The question is which of 11 crystals with the zinc-blende structure has a lattice parameter a of 6.00 Å, to within 0.03 Å. Candidates are calculated one after the other with PW91 in VASP.

The mean atomic mass of each candidate needs no new calculation. It is given in the table below.

```json
[
  {"candidate": "GaF", "mean atomic mass (u)": 44},
  {"candidate": "HgSe", "mean atomic mass (u)": 140},
  {"candidate": "GaP", "mean atomic mass (u)": 50},
  {"candidate": "BeTe", "mean atomic mass (u)": 68},
  {"candidate": "InP", "mean atomic mass (u)": 73},
  {"candidate": "ZnS", "mean atomic mass (u)": 49},
  {"candidate": "AlAs", "mean atomic mass (u)": 51},
  {"candidate": "InAs", "mean atomic mass (u)": 95},
  {"candidate": "GaSb", "mean atomic mass (u)": 96},
  {"candidate": "GaAs", "mean atomic mass (u)": 72},
  {"candidate": "HgS", "mean atomic mass (u)": 116}
]
```

Earlier results for crystals with the zinc-blende structure show that a higher mean atomic mass mostly goes with a larger lattice parameter a. This trend guides the choice of candidates.

ZnS is calculated first. The result is 5.44 Å.

Too low a value calls for a higher mean atomic mass. The candidate HgS, with 116 u, is calculated next and gives 6.00 Å.

It meets the target of 6.00 Å within the tolerance. The search ends after two runs.